**Searching crystals of two elements for a given elastic constant C44**

Goal: an elastic constant C44 of 34.1 GPa, with a tolerance of 4.0 GPa. Candidates: 10 crystals of two elements. Method: PET-MAD-S 1.6 in UPET, one crystal per run. Known from earlier calculations, the mean nearest-neighbour distance values of the candidates are as follows.

```json
[
  {"candidate": "NiTe2", "structure": "Pa-3", "mean nearest-neighbour distance (Å)": 2.644},
  {"candidate": "LaMg2", "structure": "cubic Laves", "mean nearest-neighbour distance (Å)": 3.275},
  {"candidate": "InN", "structure": "rock salt", "mean nearest-neighbour distance (Å)": 2.326},
  {"candidate": "MoP", "structure": "I4_1md", "mean nearest-neighbour distance (Å)": 2.449},
  {"candidate": "BaI2", "structure": "fluorite", "mean nearest-neighbour distance (Å)": 3.593},
  {"candidate": "LiLu", "structure": "CsCl type", "mean nearest-neighbour distance (Å)": 3.078},
  {"candidate": "TaGe2", "structure": "P6_222", "mean nearest-neighbour distance (Å)": 2.657},
  {"candidate": "AlRe3", "structure": "Fm-3m", "mean nearest-neighbour distance (Å)": 2.657},
  {"candidate": "Zr3C2", "structure": "P-3m1", "mean nearest-neighbour distance (Å)": 2.294},
  {"candidate": "GaSb", "structure": "zinc blende", "mean nearest-neighbour distance (Å)": 2.658}
]
```

Among crystals of two elements, those with a larger mean nearest-neighbour distance mostly have a lower elastic constant C44, according to earlier results. The choice follows that.

1. The first candidate is InN. Its elastic constant C44 comes out as 134.2 GPa.
2. To bring the value down, the next candidate has a larger mean nearest-neighbour distance: LaMg2 (3.275 Å). It returns 17.9 GPa.
3. Linear estimate from the last two results: a mean nearest-neighbour distance near 3.143 Å. Of the remaining candidates, LiLu, at 3.078 Å, comes nearest. Result: 26.3 GPa.
4. Below target, so TaGe2 is chosen for its smaller mean nearest-neighbour distance of 2.657 Å. It yields 112.9 GPa.
5. The last result is above the target, so the search moves to a larger mean nearest-neighbour distance. GaSb, with 2.658 Å, gives 37.1 GPa.

Done in five runs: this crystal is the one that was looked for.